Tuning the maximum zone-centre phonon frequency without LO shift of MoN (WC type) by biaxial strain in the (0001) plane

At what biaxial strain in the (0001) plane is the maximum zone-centre phonon frequency without LO shift of MoN (WC type) equal to 487.80 cm⁻¹, within 1.00 cm⁻¹? PBEsol calculations in the unnamed code give the answer. The available settings are 0, +0.8, +1.6 and +2.4 %, and no others can be run.

The search starts at +0.8 %, with a result of 505.40 cm⁻¹. Too high. One point gives no direction, so the next run is at 0 %, with 512.13 cm⁻¹. A linear estimate from the last two runs puts the target near +2.89 %. The closest setting, +2.4 %, gives 487.78 cm⁻¹. Close enough to the target. Search finished after three runs.